**Search over biaxial strain in the (100) plane for the target volume per atom of SnSeS (P2_1/m)**

At what biaxial strain in the (100) plane does the volume per atom of SnSeS (P2_1/m) reach 23.882 Å³, within 0.040 Å³? Calculations with PBE+D3(BJ) in VASP 6.6.1 were used to find out. Bear in mind that we can only look at -1.6, -0.8, 0, +0.8 and +1.6 %, since those are the settings for which runs can be done here.

A first calculation at 0 % yields 24.089 Å³. The value so far is too high. Since stretching a crystal usually gives it more volume, the next setting to try is -0.8 %, which gives 23.891 Å³. That meets the target within the tolerance, which ends the search after two runs.